# The minimum direct gap as a criterion for choosing among crystals of space group R3 that contain oxygen

The task is to find a crystal with a minimum direct gap of 3.9 eV, within 0.1 eV, among 11 crystals of space group R3 that contain oxygen. Each candidate is calculated separately with LDA in Quantum ESPRESSO. A separate relaxation with PBE supplied the crystal structures. The table below lists the mean atomic masses of the candidates, which are already known.

| candidate | mean atomic mass (u) |
|---|---|
| TaNbH2O6 | 37 |
| La5YO9 | 62 |
| Na3VH6O7 | 14 |
| Na2TaNbO6 | 42 |
| Mg2TiSiO6 | 22 |
| AlIn3O6 | 47 |
| Na3TaH6O7 | 22 |
| Na3NbH6O7 | 16 |
| Li2TaNbO6 | 38 |
| Ga3In3WO12 | 49 |
| ScIn3O6 | 49 |

Among crystals of space group R3 that contain oxygen, a higher mean atomic mass has in earlier results mostly gone together with a smaller minimum direct gap. The search draws on this tendency.

We begin with TaNbH2O6, which gives 2.9 eV. This is too low, so a crystal with a lower mean atomic mass comes next. It is Mg2TiSiO6, with a mean atomic mass of 22 u, and it gives 3.4 eV. The result falls short of the target. We therefore turn to Na3VH6O7, whose mean atomic mass of 14 u is lower. Its value is 3.9 eV. The tolerance is satisfied. The search ends with this crystal.